# Finding the share of Ga replaced by Al that gives ScGa3In2N6 (Cm) a target lattice parameter b

For ScGa3In2N6 (Cm), the lattice parameter b should come to 3.326 Å, within 0.003 Å. Calculations with PBE in the unnamed code determine the share of Ga replaced by Al needed. Calculations are available only at the following settings: 0, 33.3, 66.7 and 100 %.

The search begins at 33.3 %, with a result of 3.360 Å.

This is too high, and one run does not show which way to go. A second run at 100 % gives 3.324 Å.

The result is close enough to the target of 3.326 Å, and the search stops here.